Search over thickness of a film with (0001) faces for the wanted ionisation energy of AlN (P6_3/mmc)

This part of the work searches over thickness of a film with (0001) faces for AlN (P6_3/mmc) until its ionisation energy matches 5.407 eV to within 0.005 eV, using PBE calculations in VASP 6.6.1. Only 6.3, 8.4, 10.5 and 12.6 Å are open to us as settings for the runs.

The first run, at 10.5 Å, gives 5.337 eV.

Too low so far. To see which way the value moves, we ran a second point at 6.3 Å and got 5.421 eV.

With the target somewhere between the runs at 6.3 Å and 10.5 Å, we picked 8.4 Å, which lies between them. It comes out at 5.409 eV.

At 8.4 Å we get 5.409 eV, close enough to 5.407 eV, and the search ends after three runs.